Searching crystals of two elements for a target Debye temperature

We sought to identify which of 13 crystals of two elements has a Debye temperature of 229.99 K, to within 30.00 K, by calculating the Debye temperature of one candidate at a time with PBE in VASP.

The table below gives the mean nearest-neighbour distance of every candidate as known from previous calculations.

| candidate | mean nearest-neighbour distance (Å) |
|---|---|
| LiCl (rock salt) | 2.57 |
| PtPb (NiAs type) | 2.83 |
| VN (WC type) | 2.06 |
| NbCo3 (Cu3Au type) | 2.57 |
| CdPd (WC type) | 2.84 |
| Li3P (Fm-3m) | 2.57 |
| SiC7 (P-43m) | 1.63 |
| ZnTe (P6_422) | 2.72 |
| LiZn5 (P-62m) | 2.70 |
| Co3Au (Cu3Au type) | 2.62 |
| HfSe2 (I-42d) | 2.53 |
| CoCu (P4/nmm) | 2.47 |
| WN (WC type) | 2.21 |

The selection relied on a trend seen in earlier results for crystals of two elements, in which a larger mean nearest-neighbour distance usually accompanies a lower Debye temperature.

The first candidate, LiCl, gave a Debye temperature of 404.78 K. The result lies above the target. The next candidate, LiZn5, has a larger mean nearest-neighbour distance (2.70 Å) and gave 313.78 K. A linear estimate based on the two latest results puts the target near a mean nearest-neighbour distance of 2.82 Å. The nearest remaining candidate is PtPb, with 2.83 Å, which yielded 167.13 K. Joining the last two results by a straight line gives a mean nearest-neighbour distance of approximately 2.77 Å for the target. The candidate nearest to this, ZnTe (2.72 Å), returned 229.38 K. As the value lies within the tolerance, this is the crystal sought, found after four runs.